The question considered here is the strain along [1-100] under uniaxial stress at which CuBi (NiAs type) attains a volume per atom of 22.131 Å³, with a tolerance of 0.010 Å³. Calculations with PBE, carried out in GPAW 26.7.0, are used to answer it. Calculations are available only at 0, +1.2, +2.4 and +3.6 %.

Starting at 0 %, the calculation gives 21.968 Å³. Stretching a crystal usually gives it more volume, as is known. As the value so far is too low, the search continues with +1.2 %, which produces 22.039 Å³.

The last two results, joined by a straight line, point to about +2.8 %. The nearest available setting is used, at +2.4 %, and gives 22.128 Å³. The value is thus close enough to the target of 22.131 Å³, and the search concludes.

All runs are listed in the following table in the order of their execution.

| strain (%) | volume per atom (Å³) |
|---|---|
| 0 | 21.968 |
| 1.2 | 22.039 |
| 2.4 | 22.128 |